Which biaxial strain in the (001) plane gives MgZnTe2 (P-4m2) the wanted minimum direct gap

The target was a minimum direct gap of 1.271 eV for MgZnTe2 (P-4m2), within 0.010 eV, reached by varying the biaxial strain in the (001) plane. The calculations used PBE in GPAW. Runs were possible only at 0, +1, +2 and +3 %.

Run 1 was made at +2 % and gave 1.354 eV. The value was above the target. With a single run the direction was unknown, so a second run followed at 0 %, giving 1.508 eV. The last two results, joined by a straight line, pointed to about +3.1 %. The nearest setting was +3 %, which gave 1.265 eV. This was close enough to 1.271 eV to end the search. In total it took three runs.